The aim is to find, among 12 crystals of three elements, one whose minimum optical phonon frequency equals 75 cm⁻¹ within 3 cm⁻¹. Candidates are calculated one at a time with GFN1-xTB, using tblite 0.8.0. The following table lists the volume per atom of the candidates, taken from earlier calculations.

```
candidate  structure  volume per atom (Å³)
W3MoS8         P-6m2                 17.14
Ga7BAs8           Pm                 22.39
V4CN3           Pmmm                  8.42
Si5Ge3Sn2         Cm                 24.20
Al4AsP3         R-3m                 17.07
Si5Ge4Sn3       P3m1                 25.32
Si5GeSn2          Pm                 24.47
ZnAg6Cl8       Fm-3m                 22.45
Ga3AlAs4       I-42m                 23.39
Si5Ge6Sn          C2                 23.74
Si6GePb         P3m1                 24.39
Si3SnC4         P3m1                 11.75
```

Among crystals of three elements, a larger volume per atom mostly goes with a lower minimum optical phonon frequency, according to earlier results. The search uses this trend. The first candidate is Si6GePb, with a calculated minimum optical phonon frequency of 35 cm⁻¹. To raise the result, we select W3MoS8, with a smaller volume per atom of 17.14 Å³. Its value is 15 cm⁻¹. Contrary to the rule of thumb, W3MoS8 moved the result away from the target. The volume per atom thus does not determine the outcome alone, and the search goes on. Being below the target, the result calls for a smaller volume per atom. The next candidate, V4CN3 at 8.42 Å³, gives 75 cm⁻¹. This crystal meets the target, and no further candidates are examined.